Calculations with PBEsol, performed in GPAW, are used to determine the strain along [1-100] under uniaxial stress at which SrGa2 (P6/mmm) attains a Fermi velocity of 5.62 ×10⁵ m/s, within 0.01 ×10⁵ m/s. The admissible settings for a run are limited to -0.8, 0, +0.8 and +1.6 %.

Starting at 0 %, the calculation gives 5.55 ×10⁵ m/s. Since the value is too low and its dependence on the setting is not yet known, a further run is made at +0.8 %. It gives 5.44 ×10⁵ m/s. A straight line through the last two runs reaches the target at about -0.51 %. The nearest available setting, -0.8 %, gives 5.62 ×10⁵ m/s. This satisfies the tolerance. In total the search comprised three runs.